We run GPAW 26.7.0 with PBEsol on ZnS (zinc blende) and change the pressure until the volume per atom lands on 18.43 Å³, within 0.10 Å³. The runs are limited to 0, 2.5, 5, 7.5 and 10 GPa, and nothing in between.

The first run, at 0 GPa, gives 19.19 Å³. Right now we are too high. Here the physics helps: pressure lowers the volume per atom. That points us to 5 GPa, which gives 18.16 Å³. We now have the target between 0 GPa and 5 GPa, so the next run is at 2.5 GPa. It gives 18.64 Å³. We end up stuck between 2.5 GPa and 5 GPa. They are neighbours, and 18.43 Å³ lies between their results, yet neither is within the tolerance. 2.5 GPa comes closest with 18.64 Å³. A straight line between the two puts the target at roughly 3.6 GPa.